Search for a target band gap among crystals that contain indium

I look among 12 crystals that contain indium for one with a band gap of 2.5 eV, to within 0.1 eV. Each candidate is calculated in turn with PBE in SIESTA.

The mean atomic mass is already known for every candidate:

| candidate | mean atomic mass (u) |
|---|---|
| LiInW2O8 (P2) | 51.5 |
| ScAlIn2O6 (Cm) | 39.8 |
| Ga5In2P7 (R3m) | 56.8 |
| InNi (P6/mmm) | 86.8 |
| Mn2InNi4Sb (R-3m) | 72.7 |
| In4As3P (I-42m) | 89.4 |
| InAuS2 (C2/m) | 94.0 |
| InB2N3 (Cm) | 29.7 |
| In2Co3 (R-3m) | 81.3 |
| YSc2InN4 (Cmme) | 43.7 |
| InAlN2 (Pmn2_1) | 42.5 |
| Sc2Ga3InN6 (Amm2) | 41.5 |

My choice follows earlier results for crystals that contain indium, in which a higher mean atomic mass mostly came with a smaller band gap.

I start with Mn2InNi4Sb: 0.0 eV. Too low, so next a crystal with a lower mean atomic mass: InB2N3, at 29.7 u. It gives 2.5 eV. That is the one. I stop here.